Using SIESTA 5.4.2 at the PBE level, we searched for the pressure giving Ag2Pd (Immm) a density of 10.78 g/cm³, within 0.04 g/cm³. The settings open to us are limited to 0, 3, 6 and 9 GPa.

A first calculation at 0 GPa yields 10.49 g/cm³. So far the result is too low, and pressure raises the density. That points to 6 GPa, which gives 11.00 g/cm³.

The last two points, joined by a straight line, meet the target at about 3.4 GPa. We used 3 GPa, the nearest setting, which gives 10.76 g/cm³. That falls within the tolerance, which ends the search after three runs.